## Matching a required effective electron mass within crystals that contain calcium

An effective electron mass of 0.69 mₑ, to within 0.02 mₑ, is sought among 10 crystals that contain calcium. One candidate at a time is calculated with rSCAN in VASP.

The band gap of each candidate is known from earlier calculations and is listed in the following table.

| candidate | band gap (eV) |
|---|---|
| Ba2Ca2BiSbS (I4mm) | 0.79 |
| CaMgPb2P4 (I-4) | 0.76 |
| CaTi2PbO6 (P4/mmm) | 2.31 |
| CaSe (rock salt) | 2.49 |
| BaCaHf2O6 (Amm2) | 4.28 |
| BaCa2PbBiSbS (I4mm) | 0.60 |
| CaCl2 (fluorite) | 5.34 |
| CaSnO3 (R-3) | 3.75 |
| CaZnSeS (P3m1) | 2.27 |
| CaZnSe2 (P3m1) | 1.77 |

For crystals that contain calcium, a larger effective electron mass has mostly been found together with a larger band gap in earlier results, and candidates are chosen on this basis.

The search is begun with CaCl2, for which 0.78 mₑ is obtained. The value exceeds the target. Next, BaCaHf2O6 is chosen for its smaller band gap (4.28 eV), and 0.69 mₑ is obtained. This is the crystal that was sought, and the search ends after two runs.